The band gap of crystals that contain zinc and the search for a wanted value

The question here is which of 10 crystals that contain zinc has a band gap of 1.3 eV, within 0.1 eV. The band gap is calculated with RPBE+D3 in GPAW, for one candidate at a time. Before these calculations were made, the structures had been relaxed with a different method, PBEsol. The mean atomic mass is already known for every candidate and is listed in the table below.

```json
[
  {"candidate": "Zn5CdO6", "structure": "R3", "mean atomic mass (u)": 44.61},
  {"candidate": "Zn2AsBr", "structure": "P3m1", "mean atomic mass (u)": 71.40},
  {"candidate": "MgZn5O6", "structure": "R3", "mean atomic mass (u)": 37.27},
  {"candidate": "CdZnS2", "structure": "R3m", "mean atomic mass (u)": 60.48},
  {"candidate": "MgZn2", "structure": "cubic Laves", "mean atomic mass (u)": 51.69},
  {"candidate": "CaZn5O6", "structure": "R3", "mean atomic mass (u)": 38.58},
  {"candidate": "MgZnO2", "structure": "P-4m2", "mean atomic mass (u)": 30.42},
  {"candidate": "MgZn2CdO4", "structure": "Amm2", "mean atomic mass (u)": 41.43},
  {"candidate": "MgZnO2", "structure": "P3m1", "mean atomic mass (u)": 30.42},
  {"candidate": "Zn3CdO4", "structure": "Amm2", "mean atomic mass (u)": 46.57}
]
```

Earlier results for crystals that contain zinc show that those with a higher mean atomic mass mostly have a smaller band gap. This guides the choice among the candidates.

The search starts with Zn3CdO4, and the result is 0.5 eV. Since the result falls short of the target, we turn to a lower mean atomic mass and take MgZnO2 (P-4m2), with 30.42 u, which gives 2.1 eV. A linear estimate through the last two points gives a mean atomic mass of about 38.50 u for the target. The remaining candidate closest to this is CaZn5O6, with 38.58 u, and the calculation gives 1.3 eV. With this value inside the tolerance, the crystal in question has been found.